Searching crystals of space group Pmm2 for a given maximum zone-centre phonon frequency without LO shift

The task: find, among 13 crystals of space group Pmm2, a crystal whose maximum zone-centre phonon frequency without LO shift is 221.76 cm⁻¹ within 20.00 cm⁻¹. We run PBE in VASP 6.6.1, one candidate at a time. Here is the mean atomic mass of every candidate, which we know beforehand.

```
candidate   mean atomic mass (u)
Si7Ge                       33.7
NiPdGe2                     77.6
GaInAsN                     68.4
AlGaIn2As4                  78.3
GaInSbAs                    95.3
AlGaSbN                     58.1
SiGe                        50.4
ZnCdSeS                     72.2
Mg2HfTiO6                   37.1
CaCdAsBr                    76.8
CaZnAsI                     76.8
KLaSn2O6                    51.1
ScAl2InN4                   33.7
```

For crystals of space group Pmm2, earlier results point to a pattern: when the mean atomic mass is higher, the maximum zone-centre phonon frequency without LO shift is mostly lower. We choose candidates with that in mind.

We start with AlGaIn2As4: 327.37 cm⁻¹.

Too high. We move to a higher mean atomic mass and take GaInSbAs, with 95.3 u, which gives 213.58 cm⁻¹.

That is close enough to 221.76 cm⁻¹. This crystal is the answer, and the search took two runs.